The aim of this experiment is to find the pressure at which CaTiO3 (cubic perovskite) has a volume per atom of 10.889 Å³, with a tolerance of 0.040 Å³. The runs use r2SCAN in GPAW 26.7.0. Calculations are available only at the following settings: 0, 4, 8, 12 and 16 GPa.

Run 1 is made at 0 GPa. It gives 11.502 Å³. The value so far is too high. Since pressure lowers the volume per atom, the next run moves to 8 GPa, which gives 11.074 Å³. Assuming a straight-line dependence through the last two runs, the target would be met at about 11.5 GPa. At 12 GPa, the nearest available setting, the result is 10.887 Å³. With this the target of 10.889 Å³ is met within the tolerance, and the search is complete.